Which of these 10 films that contain phosphorus has a minimum direct gap of 0.988 eV, within 0.050 eV? We find out by running PBEsol in GPAW on one candidate at a time. Here is the mean nearest-neighbour distance for each candidate, taken from earlier calculations.

| candidate | crystal structure | film | mean nearest-neighbour distance (Å) |
|---|---|---|---|
| Al2PN(11-20) | R3m | 6.9 Å | 1.9762 |
| Al5As2P3(110) | – | 10 Å, As at the surface | 2.3618 |
| AlIn2Sb2P(010) | Imm2 | 8.8 Å | 2.6118 |
| InP(10-10) | wurtzite | 3.6 Å | 2.4834 |
| TlSbPBr(11-20) | R3m | 4.0 Å | 2.6885 |
| Na3P(0001) | P6_3/mmc | 17.5 Å | 2.8760 |
| Al2InAsP2(100) | Imm2 | 4.0 Å | 2.3582 |
| NaLi5P2(11-20) | P3m1 | 8.6 Å | 2.5025 |
| In3As2P(110) | C222_1 | 17.1 Å | 2.5858 |
| ZnP2(001) | P4_32_12 | 9.2 Å | 2.2234 |

Earlier results for films that contain phosphorus show that those with a larger mean nearest-neighbour distance mostly have a smaller minimum direct gap. We use that to pick which candidate to try. We try In3As2P(110) first and find 0.825 eV. That is too low, so we pick a crystal with a smaller mean nearest-neighbour distance: NaLi5P2(11-20), at 2.5025 Å, which gives 0.991 eV. This crystal fits 0.988 eV, and the search ends here after two runs.